rev-vdW-DF2 calculations in CP2K are used to find the strain along [1-100] under uniaxial stress that gives AuPd (R-3m) a Fermi velocity of 4.984 ×10⁵ m/s. A result within 0.009 ×10⁵ m/s counts as a match. Only -1.2, 0, +1.2 and +2.4 % can be used as settings.

The first run, at +2.4 %, gives 4.822 ×10⁵ m/s.

The first run sat at the edge of the available settings. It came out too low. Settings on only one side are left to try. The run with +1.2 % gives 4.913 ×10⁵ m/s.

The next setting comes from a straight line through the last two runs, which gives about +0.3 %. The nearest available choice is 0 %. The run there gives 4.981 ×10⁵ m/s.

The search ends here, after three runs. The result is within the tolerance.